## Finding a crystal with a wanted change in volume per atom among point defects in crystals that contain mercury

The task is to find which of 11 point defects in crystals that contain mercury comes to a change in volume per atom of −1.565 %, allowing 0.100 %. The candidates are calculated with r2SCAN in VASP, one at a time. The following table shows the distance to the site's neighbours of the candidates, which is known from earlier calculations.

| candidate | crystal structure | defect | mean distance to neighbours (Å) |
|---|---|---|---|
| Hg8Te7Se | Pmm2 | 12.5% Al | 2.701 |
| Zn2Cd3HgS6 | Cm | In-doped, cell of 36 atoms | 2.491 |
| GaCuHg2S4 | I-4 | 25% Ag | 2.525 |
| Hg2Pt | P4/mmm | Ni-doped, cell of 24 atoms | 2.779 |
| HgCdTe2 | R3m | In-doped, cell of 28 atoms | 2.855 |
| CdHgTeSe | Pmm2 | 25% Sb | 2.750 |
| Mg4HgS5 | R3m | Br-doped, cell of 30 atoms | 2.897 |
| Hg4Pt | Im-3m | 5% Mg | 2.643 |
| HgSe | zinc blende | Cl-doped, cell of 32 atoms | 2.947 |
| Cd2HgTe2Se | P3m1 | Mn-doped, cell of 24 atoms | 2.680 |
| HgPd | P4/mmm | 10% Au | 2.958 |

Previous results for point defects in crystals that contain mercury indicate that the change in volume per atom is mostly larger where the distance to the site's neighbours is larger. This relation guided the search. For the first candidate, Ni-doped Hg2Pt, the calculated change in volume per atom is −1.417 %. The value is too high. The next choice is therefore CdHgTeSe with 25% Sb, which has a smaller distance to the site's neighbours of 2.750 Å, and its result is −0.569 %. With CdHgTeSe with 25% Sb, the value moved away from the target instead of closer, which shows that the distance to the site's neighbours does not decide everything. The search therefore continues. Since the result is above the target, a crystal with a smaller distance to the site's neighbours is chosen next. This is Hg4Pt with 5% Mg, whose distance to the site's neighbours is 2.643 Å, and it gives −0.561 %. The result for Hg4Pt with 5% Mg moved away from the target, against the rule of thumb, so the distance to the site's neighbours is not all that counts. The search goes on from here. Since the result is above the target, a crystal with a smaller distance to the site's neighbours is chosen next. This is GaCuHg2S4 with 25% Ag, whose distance to the site's neighbours is 2.525 Å, and it gives −1.610 %. This is within the tolerance of the target, so this crystal is the one that was looked for.